### The work function we want: a search through films that contain copper

You want to know which of 16 films that contain copper comes to a work function of 4.254 eV, give or take 0.040 eV. I work through them one at a time with r2SCAN in VASP 6.6.1.

The mean nearest-neighbour distance of each candidate is known from earlier calculations and appears in the table below.

<table>
<tr><th>candidate</th><th>crystal structure</th><th>film</th><th>mean nearest-neighbour distance (Å)</th></tr>
<tr><td>YCuAs2(100)</td><td>P4/nmm</td><td>7.7 Å</td><td>2.53</td></tr>
<tr><td>CuS2(001)</td><td>Pa-3</td><td>5.7 Å</td><td>2.15</td></tr>
<tr><td>Ti2CuRu(110)</td><td>P4/mmm</td><td>8.6 Å</td><td>2.57</td></tr>
<tr><td>TiAlCoCu(110)</td><td>Pmm2</td><td>6.5 Å</td><td>2.40</td></tr>
<tr><td>Al2Cu(111)</td><td>antifluorite</td><td>9.9 Å</td><td>2.45</td></tr>
<tr><td>Al2CuIr(110)</td><td>Cmme</td><td>4.3 Å</td><td>2.49</td></tr>
<tr><td>Cu3Ag(111)</td><td>Cu3Au type</td><td>8.6 Å</td><td>2.57</td></tr>
<tr><td>AlNiCu(110)</td><td>I4mm</td><td>4.1 Å</td><td>2.40</td></tr>
<tr><td>Cu2GeSe3(010)</td><td>Imm2</td><td>17.5 Å</td><td>2.36</td></tr>
<tr><td>MgCuSb(110)</td><td>half-Heusler</td><td>6.5 Å</td><td>2.60</td></tr>
<tr><td>Mg2Cu(010)</td><td>Fddd</td><td>6.7 Å</td><td>2.59</td></tr>
<tr><td>TiCu2AgW(110)</td><td>I4mm</td><td>7.7 Å</td><td>2.59</td></tr>
<tr><td>AlCuAg(100)</td><td>I4mm</td><td>6.3 Å</td><td>2.54</td></tr>
<tr><td>CuAgSn(001)</td><td>I4/mmm</td><td>18.9 Å</td><td>2.71</td></tr>
<tr><td>TiCu2(001)</td><td>Cmcm</td><td>8.7 Å</td><td>2.55</td></tr>
<tr><td>Cu2As(100)</td><td>P4/nmm</td><td>7.5 Å</td><td>2.41</td></tr>
</table>

I let earlier results for films that contain copper guide the choice. In those, the work function is mostly smaller where the mean nearest-neighbour distance is larger.

First comes TiAlCoCu(110). Its work function is 4.447 eV. That is too high, so I take a crystal with a larger mean nearest-neighbour distance next: Al2Cu(111), whose mean nearest-neighbour distance is 2.45 Å. It gives 4.229 eV. This meets the target 4.254 eV within the tolerance, and the search ends with this crystal.